Ba2AuSbS4 (Pmmm): finding the pressure that gives the wanted lattice parameter a

The question here is which pressure gives Ba2AuSbS4 (Pmmm) a lattice parameter a of 4.140 Å, within 0.002 Å. I calculated it with PBEsol in VASP 6.6.1. The only settings available for runs are 0, 0.5, 1 and 1.5 GPa.

I started at 0 GPa, which gives 4.171 Å.

The result so far is too high. Since pressure usually shortens the lattice parameters, I moved to 1 GPa, which gives 4.141 Å.

1 GPa gives 4.141 Å, close enough to 4.140 Å. Done after two runs.